Which of 11 films that contain aluminium has an ionisation energy of 5.738 eV, within 0.040 eV? Each candidate is calculated in turn. The calculations use LDA in GPAW. Relaxation of the structures was done first, with PBEsol. For each candidate, the band gap is known from previous calculations. The table collects these values.

```
candidate         crystal structure                    film  band gap (eV)
AlGaO3(100)                    C2/m                  17.7 Å          3.127
Al2GaSb3(010)                  Imm2                  13.0 Å          0.561
AlGa2P3(100)                   Imm2                   3.9 Å          1.891
Al2InAsP2(11-20)               P3m1                  10.0 Å          0.953
Al3InAs4(010)                    Cm                   4.1 Å          1.778
Al3AsP2(11-20)                 P3m1                   9.8 Å          0.821
Al2GaAs2P(11-20)               P3m1                   7.9 Å          1.073
Al2GaAs3(11-20)                P3m1                   8.0 Å          1.050
AlAuTe2(11-20)                 P3m1                   6.6 Å          0.540
AlBN2(11-20)                      –  9 Å, Al at the surface          2.719
Al5GaN6(10-10)                    –  9 Å, Al at the surface          2.863
```

The candidates are films that contain aluminium. For such films that contain aluminium, earlier results link a larger band gap with a higher ionisation energy in most cases. The choice relies on this link.

1. A first calculation for AlGaO3(100) gives 7.548 eV.
2. Too high. The next pick is Al3AsP2(11-20), whose band gap is smaller, at 0.821 eV. The result is 5.725 eV.

It matches the target of 5.738 eV. The search stops after two runs.